### A search over crystals that contain selenium for a target shear modulus

Among 9 crystals that contain selenium, which one has a shear modulus close to 7.4 GPa? We accept anything within 0.4 GPa. Each run is a SevenNet-0+D3(BJ) calculation in SevenNet. We start from what earlier calculations give us. That is the volume per atom of every candidate, listed below.

```
candidate	structure	volume per atom (Å³)
GeSn2Se6	C2/m	24.715
In2TeSe	P-3m1	32.561
Al2SeS	R3m	22.745
BiSbTeSe2	C2/m	28.937
Th2SeN2	I4/mmm	20.301
GaIn3Se3S	P3m1	27.485
GaInTeSe	P3m1	29.622
ZrPtSe4	P2/m	21.995
ZrHfSe4	P2/m	24.196
```

Earlier results give us a hint for crystals that contain selenium. Those with a larger volume per atom mostly have a lower shear modulus. We let this guide the choice.

Take GaIn3Se3S first. It gives 14.2 GPa. Above target. We go to In2TeSe, with its larger volume per atom of 32.561 Å³, and get 7.2 GPa. This meets 7.4 GPa within the tolerance. So the search has found its crystal.